# Matching a required volume per atom across crystals of space group Pmm2 that contain germanium

The aim was to find, among 11 crystals of space group Pmm2 that contain germanium, a crystal whose volume per atom equals 18.5 Å³ to within 0.3 Å³. Each candidate was calculated in turn using PBEsol in VASP. For each candidate the mean atomic mass is already available, and the values are listed below.

```
candidate     mean atomic mass (u)
Ge3SnSe3S                    75.70
TiNbSiGe                     60.37
Si7Ge                        33.65
CdGeCS                       57.28
Sc2CdAuGe2                   90.76
V3GeSnC3                     47.52
HfSi2GeO8                    36.27
ZrTi3Si2Ge2                  54.53
GeSn2Pb                     129.31
ZrSi4Ge4SnC2                 53.07
Si3Ge4Sn                     61.69
```

The selection relied on a trend seen in earlier results for crystals of space group Pmm2 that contain germanium, in which a higher mean atomic mass usually accompanies a larger volume per atom.

1. The first candidate, V3GeSnC3, gave a volume per atom of 14.3 Å³.
2. The result lies below the target. The next candidate, TiNbSiGe, has a higher mean atomic mass (60.37 u) and gave 15.5 Å³.
3. A straight line through the last two results places the target at a mean atomic mass of about 92.50 u. Of the remaining candidates, Sc2CdAuGe2 (90.76 u) comes closest, and it gave 18.4 Å³.

This crystal thus satisfies the target of 18.5 Å³ and concludes the search.